It is to be found which of 8 crystals of the CsCl type that contain magnesium reaches a linear thermal expansion coefficient at 300 K of 31 ×10⁻⁶/K to within 1 ×10⁻⁶/K. For this, PBEsol calculations in Quantum ESPRESSO are run on one candidate at a time. Earlier calculations provide the bulk modulus of every candidate, as shown below.

| candidate | bulk modulus (GPa) |
|---|---|
| LiMg | 26.4 |
| MgAu | 92.9 |
| MgTl | 39.2 |
| MgPd | 106.9 |
| MgAg | 73.2 |
| YMg | 43.3 |
| MgRh | 128.6 |
| MgHg | 56.1 |

For crystals of the CsCl type that contain magnesium, it is known from earlier results that a higher bulk modulus mostly goes with a smaller linear thermal expansion coefficient at 300 K. Candidates are chosen with this in mind.

1. A first calculation was made for MgAg, giving 20 ×10⁻⁶/K.
2. To bring the result up, a candidate with a lower bulk modulus is needed. The next calculation is for LiMg, with a bulk modulus of 26.4 GPa, and gives 31 ×10⁻⁶/K.

Since this crystal meets the target, it is taken as the result of the search, which required two runs.